# Locating the shear strain between [0001] and [1-100] that yields a desired band gap for SiC (P6_3mc)

We determine the shear strain between [0001] and [1-100] at which SiC (P6_3mc) attains a band gap of 1.900 eV to within 0.020 eV, using PBEsol in GPAW. No setting other than 0, +1.5, +3 and +4.5 % can be sampled.

At 0 %, the initial calculation yields 2.110 eV. The opening run at the edge of the range produced a value that is too high. With one side excluded, the search continues at +3 %, which yields 1.960 eV.

Drawing a straight line through the last two results points to about +4.2 %. The run at +4.5 %, closest to this, gives 1.849 eV. Neither +3 % nor +4.5 %, which are neighbours in the set of available settings, reaches the target of 1.900 eV within the tolerance, although their results lie on opposite sides of it. +4.5 % gives the closest value, 1.849 eV. A linear estimate places the target at roughly +3.8 %.